Which of these 14 crystals that contain molybdenum has a density of 9.691 g/cm³, give or take 0.300 g/cm³? We work through them one by one with PBEsol runs in GPAW. We already have the mean atomic mass for all candidates, listed here:

| candidate | structure | mean atomic mass (u) |
|---|---|---|
| Ta2Mo | Fmmm | 152.62 |
| TaReMoP3 | P-6 | 92.67 |
| Ta2OsMo | Heusler | 162.02 |
| Mo5Ge3 | P6_3/mcm | 87.20 |
| MoTe2 | Pa-3 | 117.05 |
| AlMo3 | Fm-3m | 78.71 |
| IrMo | Pmma | 144.09 |
| ZrNb2Mo3C6 | P2/m | 53.08 |
| RuMoN2 | P-3m1 | 56.26 |
| Mo6Si2Ge | P-62m | 78.28 |
| WMo3 | Cmmm | 117.92 |
| Al2RuMo5 | P-4m2 | 79.35 |
| Cr2MoSi6 | C222 | 40.94 |
| TiCuPtMo9 | P4mm | 97.50 |

In earlier results for crystals that contain molybdenum, those with a higher mean atomic mass mostly showed a higher density. So we lean on the mean atomic mass when choosing.

Run 1 is TaReMoP3, and the density comes out as 10.644 g/cm³.

The last result is above the target, so the search moves to a lower mean atomic mass. AlMo3, with 78.71 u, gives 8.674 g/cm³.

The linear estimate points to a mean atomic mass of about 85.92 u. Closest among the rest is Mo5Ge3, with 87.20 u. Result: 9.663 g/cm³.

That matches 9.691 g/cm³ within the tolerance, so this is our crystal.